At which biaxial strain in the (100) plane does the strain normal to the plane of K3TaNb2O9 (Cm) equal 0.8 %, within 0.2 %? PBEsol calculations in VASP are used to answer this. Runs are available at -2, -1, +1 and +2 % and at no intermediate or further settings.

The run at +2 % is the first and gives −1.5 %. It is known that a crystal that is stretched in a plane usually gets thinner across it. With the current value too low, this points to +1 % as the next setting. The run gave −0.8 %. From the last two runs, a linear estimate gives roughly −1.3 %. The next run is therefore at −1 %, the nearest possible setting, and gives 0.8 %. This is within the tolerance, so the search ends after three runs.